## Finding the biaxial strain in the (001) plane that gives AlSb (zinc blende) the wanted density

This entry searches for the biaxial strain in the (001) plane at which the density of AlSb (zinc blende) is 4.12 g/cm³, allowing 0.01 g/cm³. SCAN calculations in VASP supply the values. The calculations can be set up at 0, +1, +2 and +3 %, and at no other settings.

At 0 % the result is 4.20 g/cm³. The value so far is too high. Since stretching a crystal usually lowers its density, the next run moves to +1 %, which gives 4.16 g/cm³. Linearly, the last two runs point to about +2.0 %. The run at +2 %, as close as the settings allow, gives 4.12 g/cm³. The result is within the tolerance, so no further runs are needed. The search took three runs in total.